Here's a search through 17 crystals that contain niobium for an effective electron mass of 1.194 mₑ (tolerance 0.040 mₑ). Each effective electron mass is an r2SCAN calculation in VASP 6.6.1, done one candidate at a time. The crystal structures were relaxed beforehand with a different method, PBEsol. Earlier calculations give the following minimum direct gap for the candidates:

| candidate | minimum direct gap (eV) |
|---|---|
| Rb2TaNbO6 (Pm) | 2.899 |
| Nb2Te2O9 (Fdd2) | 3.350 |
| Nb4Co4SiGe3 (P-43m) | 1.586 |
| TaNbAl2S8 (C2) | 1.852 |
| LuNbSi2O8 (I-4m2) | 3.406 |
| Li2TaNbO6 (P4/m) | 2.772 |
| Ba2ScNbO6 (Pmm2) | 1.554 |
| ScNbPb2O6 (Amm2) | 3.038 |
| NbBiO4 (Cmmm) | 1.571 |
| K3TaNb2O9 (Cm) | 2.763 |
| NbAlO4 (P2_12_12) | 3.036 |
| NaLiNb2O6 (R3) | 3.580 |
| NbInO4 (Cmmm) | 2.524 |
| Cs2TaNbO6 (P4/mmm) | 1.687 |
| NbVWO8 (Cm) | 2.212 |
| Li4ScNbN4 (P2/m) | 1.221 |
| NaNbS2 (P6_3/mmc) | 1.623 |

For crystals that contain niobium, earlier results suggest that those with a larger minimum direct gap mostly have a larger effective electron mass too. That helps narrow down which candidate to try.

1. I started with Li4ScNbN4, which gives 0.610 mₑ.
2. Since the result is below the target, I picked a crystal with a larger minimum direct gap, NbVWO8 with 2.212 eV, and got 0.823 mₑ.
3. That's too low, so next is a crystal with a larger minimum direct gap: Li2TaNbO6, at 2.772 eV. It gives 0.468 mₑ.
4. Li2TaNbO6 went in the opposite direction to what the minimum direct gap suggested, so the minimum direct gap is only a rough guide. Since the result is below the target, I picked a crystal with a larger minimum direct gap, NaLiNb2O6 with 3.580 eV, and got 1.203 mₑ.

This one meets the target of 1.194 mₑ, so the search ends here after four runs.